# The mean nearest-neighbour distance of Zn3CdSeS3 (Cm) as a function of biaxial strain in the (001) plane

At which biaxial strain in the (001) plane does the mean nearest-neighbour distance of Zn3CdSeS3 (Cm) come to 2.3992 Å, within 0.0008 Å? We answer this with PBE calculations in the unnamed code. Runs are available at -0.8, 0, +0.8 and +1.6 % and at no other setting.

A first calculation at +1.6 % gives 2.4037 Å. The value so far is too high. Since stretching a crystal usually moves its atoms apart, the search moves to 0 %, which gives 2.3929 Å. From the last two runs, a linear estimate puts the target at about +0.93 %. The run at +0.8 %, the nearest available setting, returns 2.3987 Å. This falls inside the tolerance, and no further run is needed.